Which of 11 crystals of space group R-3m that contain silver has a formation energy of -0.15 eV/atom, within 0.03 eV/atom? Calculations with LDA in SIESTA are run for one candidate at a time.

For each candidate, earlier calculations provide the mean nearest-neighbour distance. They are summarised below.

```
candidate	mean nearest-neighbour distance (Å)
AgBiSe2	2.82
InAgO2	2.08
ZrAg	2.93
AgAuO2	2.07
AlAg	2.75
AgSn2As2	2.74
Al4AgRhRu2	2.54
Al4AgPtRu2	2.58
MgAg	2.84
Ag3Au2	2.84
Al4CoAgRu2	2.47
```

The choice among candidates rests on a trend seen earlier for crystals of space group R-3m that contain silver. There, a higher formation energy mostly accompanies a larger mean nearest-neighbour distance. First, Al4AgPtRu2 is examined. Its formation energy is -0.60 eV/atom. The result is below the target. Moving to a larger mean nearest-neighbour distance leads to MgAg, whose mean nearest-neighbour distance is 2.84 Å. The calculation gives -0.14 eV/atom. This crystal meets the target of -0.15 eV/atom within the tolerance. Two runs were needed in total.